Which of 16 crystals that contain silicon has a mean nearest-neighbour distance of 2.422 Å, within 0.030 Å? The candidates were calculated one at a time with MACE-MPA-0 in MACE to answer this. Each candidate's mean atomic mass, available before the search, appears in the table below.

```json
[
  {"candidate": "Ru2SiPb", "structure": "P2_1", "mean atomic mass (u)": 109},
  {"candidate": "PdPtSi", "structure": "P3m1", "mean atomic mass (u)": 110},
  {"candidate": "SiSe2", "structure": "P3_221", "mean atomic mass (u)": 62},
  {"candidate": "ZrSiO4", "structure": "P-4m2", "mean atomic mass (u)": 31},
  {"candidate": "Si2GeSnPbC3", "structure": "Pm", "mean atomic mass (u)": 61},
  {"candidate": "TaCoSi2Ge2", "structure": "R3m", "mean atomic mass (u)": 74},
  {"candidate": "CoReSi2", "structure": "P2_1", "mean atomic mass (u)": 75},
  {"candidate": "HfV2Si3C6", "structure": "P31m", "mean atomic mass (u)": 36},
  {"candidate": "PdRuSiGe", "structure": "P4mm", "mean atomic mass (u)": 77},
  {"candidate": "FeSi", "structure": "NiAs type", "mean atomic mass (u)": 42},
  {"candidate": "ZnCd3Si2Ge2O12", "structure": "P1", "mean atomic mass (u)": 40},
  {"candidate": "Si3Ge5", "structure": "Pmm2", "mean atomic mass (u)": 56},
  {"candidate": "Ti5NiSiPbB", "structure": "Pm", "mean atomic mass (u)": 60},
  {"candidate": "V4GaNi4Si3", "structure": "P-43m", "mean atomic mass (u)": 49},
  {"candidate": "TiNbSi2Ge2", "structure": "F222", "mean atomic mass (u)": 57},
  {"candidate": "CrFeSi2", "structure": "P2_1", "mean atomic mass (u)": 41}
]
```

Among crystals that contain silicon, a higher mean atomic mass has mostly gone along with a larger mean nearest-neighbour distance in earlier results, which served as a guide in this search. Starting with TiNbSi2Ge2, the calculation yields 2.610 Å. To bring the value down, the search moves to a lower mean atomic mass and takes ZnCd3Si2Ge2O12 (40 u), which gives 1.913 Å. From a straight line through the last two results, the target should lie at a mean atomic mass of about 52 u. Among the remaining crystals, V4GaNi4Si3, at 49 u, is closest and gives 2.369 Å. Drawing a straight line through the last two points gives a mean atomic mass of roughly 50 u for the target, and the nearest remaining candidate, Si3Ge5 (56 u), yields 2.419 Å. This crystal meets the target within the tolerance and ends the search.